# Choice of pressure for a target lattice parameter c in Ti2O (CdI2 type)

I ask at which pressure the lattice parameter c of Ti2O (CdI2 type) reaches 4.7991 Å, within 0.0020 Å, and answer it with PBE calculations in CP2K. Calculations can be done at 0, 2, 4 and 6 GPa and at no other settings.

At 0 GPa the result is 4.8151 Å. The value so far is too high. Since pressure usually shortens the lattice parameters, I move to 4 GPa, which gives 4.7852 Å.

Drawing a straight line through the two latest results, I expect the target at roughly 2.1 GPa. The nearest setting I can use is 2 GPa. It gives 4.8000 Å. This meets the target of 4.7991 Å within the tolerance, so no further run is needed.